# The biaxial strain in the (001) plane that gives In2AgSn2 (I4mm) a chosen mean nearest-neighbour distance

Runs with PBE+D3(BJ) in CP2K 2026.2 search for the biaxial strain in the (001) plane that brings the mean nearest-neighbour distance of In2AgSn2 (I4mm) to 3.127 Å, within 0.001 Å. At -2.25, -1.5, -0.75 and 0 % a run is possible, and at no other setting.

At 0 %, the first result is 3.137 Å. So far the result is too high, and stretching a crystal usually moves its atoms apart. That points to -1.5 %, which gives 3.119 Å.

From the last two runs, a linear estimate gives roughly -0.83 %. -0.75 % is the nearest setting on offer, and it yields 3.127 Å. This lies within the tolerance. Done in three runs.